**Ba3HfTi2O9 (Pmm2): adjusting strain along [010] under uniaxial stress to reach a given transverse strain**

The question is which strain along [010] under uniaxial stress gives Ba3HfTi2O9 (Pmm2) a transverse strain of -0.5 %, allowing a deviation of 0.1 %. I answer it with VASP, at the PBE level. For this question I am restricted to runs at -1.6, -0.8, +0.8 and +1.6 %.

Beginning with +0.8 %, I get -0.2 %. With the value too high at this point, I use the fact that a crystal that is stretched in one direction usually shrinks across it. Accordingly I run +1.6 % next, which gives -0.5 %. This meets the target of -0.5 % within the tolerance, so no further run is needed.